## Finding a crystal with a given ionisation energy among films with (010) faces

We searched 12 films with (010) faces for one with an ionisation energy of 5.412 eV, within 0.060 eV, computing the ionisation energy of each candidate in turn with PBE in Quantum ESPRESSO 7.5. The table below lists the band gap of each candidate, as known from earlier calculations.

```
candidate,crystal structure,film,band gap (eV)
Ca2HF3(010),–,"8 Å, H at the surface",3.23
Ba2LaNbO6(010),C2/m,12.3 Å,2.51
Ga2InN3(010),Cm,10.0 Å,0.83
Li2AlGaO4(010),C2/m,5.8 Å,3.14
Cd3HgSe2S2(010),Cm,4.3 Å,1.97
Si3Ge(010),Imm2,"6.4 Å, H-capped",0.90
SrMgF4(010),Cmc2_1,7.4 Å,6.33
La4S5O(010),Cm,4.3 Å,2.39
Ag2GeS3(010),Cmc2_1,3.5 Å,1.45
SnPb2S3(010),P2_1/m,8.4 Å,1.38
ZrTiPb2O6(010),Amm2,16.1 Å,2.50
RbKLa2Te4(010),C2/m,4.7 Å,2.36
```

The choice is guided by earlier results for films with (010) faces, in which a larger band gap mostly came with a higher ionisation energy.

For ZrTiPb2O6(010), the first candidate, the ionisation energy is 5.303 eV.

The result is under the target, so the next choice was Ba2LaNbO6(010), with its larger band gap of 2.51 eV. It gives 4.969 eV.

With Ba2LaNbO6(010) the value moved the wrong way, so the band gap is not the only factor at work, and we carried on with the remaining candidates. Since the result is too low, we chose Ca2HF3(010), whose band gap is larger at 3.23 eV, and obtained 5.403 eV.

This is within the tolerance, so the crystal sought has been found after three runs.